The task is to find, among 12 crystals that contain tantalum, a crystal with a mean nearest-neighbour distance of 1.9381 Å, within 0.0200 Å. Candidates are calculated one at a time with r2SCAN in VASP. The mean atomic mass of each candidate is already known and is listed below.

<table>
<tr><th>candidate</th><th>mean atomic mass (u)</th></tr>
<tr><td>Ti2Ta4WC7 (Cm)</td><td>77.7</td></tr>
<tr><td>TaVW2 (Pmmm)</td><td>149.9</td></tr>
<tr><td>ScTaO4 (I4_1/a)</td><td>48.3</td></tr>
<tr><td>Ta8CN7 (Pm)</td><td>97.4</td></tr>
<tr><td>Ta2CN (P4/mmm)</td><td>97.0</td></tr>
<tr><td>Sr2ZrTaO6 (I4/m)</td><td>54.3</td></tr>
<tr><td>TaSbSe5 (I4mm)</td><td>99.7</td></tr>
<tr><td>Ta2ReMoP4 (Pmm2)</td><td>96.0</td></tr>
<tr><td>TaNi2 (I4/mmm)</td><td>99.4</td></tr>
<tr><td>ZrTaAlC (P-3m1)</td><td>77.8</td></tr>
<tr><td>TaPb2BiO6 (C2/m)</td><td>90.0</td></tr>
<tr><td>LaLuTa2O8 (P2)</td><td>67.0</td></tr>
</table>

In earlier results for crystals that contain tantalum, the mean nearest-neighbour distance is mostly larger when the mean atomic mass is higher. This relation is used to select the next candidate. The first candidate is Ta2ReMoP4, with a calculated mean nearest-neighbour distance of 2.4655 Å. With the result too high, the search turns to a lower mean atomic mass. ScTaO4, with 48.3 u, gives 1.9418 Å. The search ends here, since this crystal meets the target within the tolerance.